# Finding the share of N replaced by C that gives ZrN (rock salt) the wanted Drude plasma energy

This entry searches for the share of N replaced by C at which the Drude plasma energy of ZrN (rock salt) is 8.7 eV, allowing 0.3 eV. PBE calculations in VASP supply the values. The calculations can be set up at 0, 33.3, 66.7 and 100 %, and at no other settings.

First run: at 100 %, the value is 3.1 eV. Only one direction is open now. The first run used the setting at the edge of the range and fell short, so the next run uses 66.7 %. Its result is 5.3 eV. Linearly, the last two runs point to about 15 %. The run at 0 %, as close as the settings allow, gives 8.7 eV. This lies within the tolerance of the target, so the search ends here.

The table below lists all runs described above, in the order in which they were made.

| share replaced (%) | Drude plasma energy (eV) |
|---|---|
| 100 | 3.1 |
| 66.7 | 5.3 |
| 0 | 8.7 |